To find which of 14 crystals of space group Pmma reaches a formation energy of 0.44 eV/atom, to within 0.10 eV/atom, the candidates go through PBE calculations in CP2K one at a time.

Earlier calculations give the mean nearest-neighbour distance of each candidate, as listed below.

```
candidate	mean nearest-neighbour distance (Å)
Sr2ZrHfO6	2.1803
SiSn	2.5842
CuW	2.6388
NbHg	2.9263
HfTiGe2	2.7025
TaNbC2	2.2385
HfNiSi2	2.4472
ZrNbCu2	2.6136
CrWO6	1.7336
NbCd	2.8355
TiSnO4	1.8525
BaSrZr2O6	2.2711
WGe	2.7007
NbVW2Si4Ge4	2.6330
```

Among crystals of space group Pmma, a larger mean nearest-neighbour distance has mostly gone with a higher formation energy in earlier results, and the search uses this to pick candidates.

First up is ZrNbCu2, which gives 0.03 eV/atom. The result lies below the target. We move to a crystal with a larger mean nearest-neighbour distance, WGe (2.7007 Å), and get 0.51 eV/atom. That is close enough to the target to end the search, after two runs, with this crystal.